A computational search of crystals that contain tellurium for a specified band gap

Among 14 crystals that contain tellurium, the aim is a band gap of 2.55 eV (tolerance 0.10 eV). Candidates are calculated one by one using HSE03 in VASP. The crystal structures were relaxed beforehand with PBEsol.

The table lists each candidate with its known mean atomic mass.

```json
[
  {"candidate": "Mg3HgTe3S (P3m1)", "mean atomic mass (u)": 86.05},
  {"candidate": "TaCu3Te2Se2 (Cmm2)", "mean atomic mass (u)": 98.09},
  {"candidate": "MgZnHgTe3 (Cm)", "mean atomic mass (u)": 112.18},
  {"candidate": "CdSn2PbTe3Se (Pmmm)", "mean atomic mass (u)": 127.35},
  {"candidate": "AgAuTe4 (P2/c)", "mean atomic mass (u)": 135.87},
  {"candidate": "Li3TaTe2Se2 (Cmm2)", "mean atomic mass (u)": 76.86},
  {"candidate": "Cd4Te2SeS (Pmm2)", "mean atomic mass (u)": 101.98},
  {"candidate": "TaAg3Te2Se2 (Cmm2)", "mean atomic mass (u)": 114.71},
  {"candidate": "SnTe (rock salt)", "mean atomic mass (u)": 123.16},
  {"candidate": "KAgTe (P4/nmm)", "mean atomic mass (u)": 91.52},
  {"candidate": "Cs2TeBr3Cl3 (R3m)", "mean atomic mass (u)": 82.16},
  {"candidate": "TaAu3Te2Se2 (Cmm2)", "mean atomic mass (u)": 148.13},
  {"candidate": "HgPb3Te3S (P3m1)", "mean atomic mass (u)": 154.63},
  {"candidate": "CdTe (zinc blende)", "mean atomic mass (u)": 120.00}
]
```

Earlier results for crystals that contain tellurium show that a higher mean atomic mass mostly goes with a smaller band gap, which guides the choice of candidates.

The search begins with TaCu3Te2Se2. Its calculated band gap is 1.67 eV.

Too low: the next candidate needs a lower mean atomic mass. Li3TaTe2Se2, at 76.86 u, yields 2.55 eV.

With the target of 2.55 eV met, this crystal is the one sought, found after two runs.